**Tuning the uniaxial stress of Ba3SrNi4O8 (Imm2) by strain along [001] under uniaxial stress**

For Ba3SrNi4O8 (Imm2), the strain along [001] under uniaxial stress is sought at which the uniaxial stress equals -0.6 GPa to within 0.1 GPa. The runs are done with r2SCAN in VASP 6.6.1. Runs are available only at -1, -0.5, +0.5 and +1 %.

The first run, at +1 %, gives 1.3 GPa. It is known that more stretching needs more tensile stress. The value so far being too high, +0.5 % was chosen next and gave 0.6 GPa. By a straight line through the two latest values, the target lies at about -0.36 %. At -0.5 %, the nearest setting, the result is -0.7 GPa. This meets the target of -0.6 GPa within the tolerance, and the search stops after three runs.